# Screening films that contain nitrogen for a specified minimum direct gap

Among 13 films that contain nitrogen, one is sought whose minimum direct gap lies within 0.10 eV of 3.78 eV. Each candidate is calculated in turn with r2SCAN in the unnamed code. For each candidate, the mean nearest-neighbour distance is already available from previous calculations, as follows.

\begin{tabular}{lrrr}
\hline
candidate & crystal structure & film & mean nearest-neighbour distance (Å) \\
\hline
BN(11-20) & wurtzite & 12.8 Å & 1.520 \\
Al2GaIn3N6(010) & Cm & 5.0 Å & 1.897 \\
Sr10N5Cl2F3(001) & – & 13 Å, Cl at the surface & 2.572 \\
Ga2In2SbAsN2(11-20) & – & 7 Å, Sb at the surface & 2.174 \\
Ga2PN(11-20) & P3m1 & 3.5 Å & 1.939 \\
Si2N2O(010) & Cmc2\_1 & 11.0 Å & 1.646 \\
ScAlGaN3(11-20) & P3m1 & 4.8 Å & 1.881 \\
Al3GaP2N2(11-20) & P3m1 & 7.0 Å & 2.014 \\
Ca2PN3(001) & Cmce & 11.2 Å & 1.878 \\
ScN(110) & zinc blende & 8.6 Å & 2.053 \\
ScInN2(110) & P4/mmm & 9.1 Å & 2.225 \\
GaAlN2(100) & P-4m2 & 11.0 Å & 1.876 \\
Al5GaN6(10-10) & – & 9 Å, Al at the surface & 1.843 \\
\hline
\end{tabular}

Within films that contain nitrogen, the mean nearest-neighbour distance and the minimum direct gap have so far tended to move in opposite directions, those with a larger mean nearest-neighbour distance mostly having a smaller minimum direct gap. This informs the selection.

The search starts with Al3GaP2N2(11-20), which gives 1.83 eV.

Since the value lies below the target, Si2N2O(010) is chosen for its smaller mean nearest-neighbour distance of 1.646 Å. Its result is 3.84 eV.

This crystal meets the target of 3.78 eV, which concludes the search after two runs.